Using HSE06@PBE in GPAW, we looked for the biaxial strain in the (0001) plane at which the minimum direct gap of WMoTe4 (P-3m1) comes to 1.310 eV, allowing a deviation of 0.010 eV. We took structures that had already been relaxed with rev-vdW-DF2. The available runs are restricted to -1.6, -0.8, 0, +0.8 and +1.6 %, and intermediate settings were not computed.

We started at 0 %, which gives 1.452 eV. Since the value is too high and one run cannot tell which way to go, we checked -1.6 % as well and found 1.606 eV. The last two runs, joined by a straight line, suggest roughly +1.48 %, and the nearest setting we could use, +1.6 %, yields 1.313 eV. The target, 1.310 eV, is thus reached within the tolerance after three runs, and the search ends.